## Using the pressure to bring the mean nearest-neighbour distance of B6P (R-3m) to a wanted value

Suppose we need B6P (R-3m) with a mean nearest-neighbour distance of 1.7630 Å, within 0.0009 Å. Which pressure achieves this? Calculations with PBE in Quantum ESPRESSO will tell. Calculations are available only at the following settings: 0, 1.5, 3 and 6 GPa.

We begin at 0 GPa and obtain 1.7678 Å. The value so far is too high. Because pressure usually brings the atoms closer together, the next setting should lie on the side this indicates, so we try 3 GPa. It gives 1.7587 Å. Next, a straight line through the two latest points suggests about 1.6 GPa. The nearest available choice, 1.5 GPa, yields 1.7632 Å. Since this result is within the tolerance of the target, no further run is needed.